Which of 10 crystals of space group Pm-3m has a transverse speed of sound of 3.349 km/s, within 0.100 km/s? We calculate the transverse speed of sound one candidate at a time with PET-MAD-S 1.6 in UPET.

The mean nearest-neighbour distance of each candidate is known from earlier calculations, as listed below.

```
candidate  mean nearest-neighbour distance (Å)
Se                                       2.816
BaB6                                     1.954
Sr3SbN                                   2.803
Y3InP4                                   2.833
SrB6                                     1.900
Li4Br3Cl                                 2.693
La3AlP                                   3.002
Sc3PbC                                   2.462
CaB6                                     1.862
Ta3MoC4                                  2.218
```

Earlier results for crystals of space group Pm-3m show that a larger mean nearest-neighbour distance mostly goes with a lower transverse speed of sound, which guides the choice. The calculation begins with Li4Br3Cl and yields 2.449 km/s. The result falls short of the target. Next is Sc3PbC, with a smaller mean nearest-neighbour distance of 2.462 Å, which yields 3.318 km/s. This crystal is the one sought, and the search ends.